We search for the pressure that brings the lattice parameter c of Al2O3 (R-3c) to 12.84 Å. The tolerance is 0.01 Å. All runs use PET-OMAD-S+D3(BJ) in UPET. We can run at 0, 2, 4 and 6 GPa. No other settings are possible.

First run: at 2 GPa, the value is 12.91 Å. So far the result is too high. Since pressure usually shortens the lattice parameters, the next run uses 4 GPa. The result is 12.87 Å.

A straight line through the two latest points suggests 5.5 GPa. Running at 6 GPa, as close as the settings allow, gives 12.84 Å. The result lies within the tolerance. No further runs are needed.

All runs described above are listed here in order.

\begin{tabular}{lr}
\hline
pressure (GPa) & c (Å) \\
\hline
2 & 12.91 \\
4 & 12.87 \\
6 & 12.84 \\
\hline
\end{tabular}